# Which of the crystals that contain tin has the minimum direct gap we want

I used PBE in VASP to find which of 13 crystals that contain tin reaches a minimum direct gap of 3.4 eV. The tolerance was 0.1 eV, and each run covered one candidate.

The mean atomic mass is already known for each candidate. Here it is:

| candidate | mean atomic mass (u) |
|---|---|
| Mg2SiSnN4 (Pc) | 31.4 |
| VAlSn2O8 (I-4) | 36.9 |
| LaTiAlSnO6 (F-43m) | 42.8 |
| Ti2SnPb3O9 (Cm) | 65.3 |
| Cs2SnBr6 (Fm-3m) | 96.0 |
| Zn4SnS5 (R3m) | 54.1 |
| ZrTiSn2O6 (P4/mmm) | 47.3 |
| NiSnO3 (R-3) | 45.1 |
| SnPb6Te6Se (R3m) | 157.6 |
| Mg4SiSnO8 (P2/m) | 26.6 |
| Rb4SnO4 (P-1) | 58.3 |
| TiSnO4 (Cmmm) | 38.4 |
| SrCaSn (Pnma) | 82.1 |

The choice was guided by earlier results for crystals that contain tin. In those, a higher mean atomic mass mostly came with a smaller minimum direct gap.

Zn4SnS5 came first. Its minimum direct gap is 1.5 eV. The result is below the target. I moved to a crystal with a lower mean atomic mass, Mg4SiSnO8 with 26.6 u. It comes out at 3.4 eV. That matches the target of 3.4 eV. The search ends with this crystal, after two runs.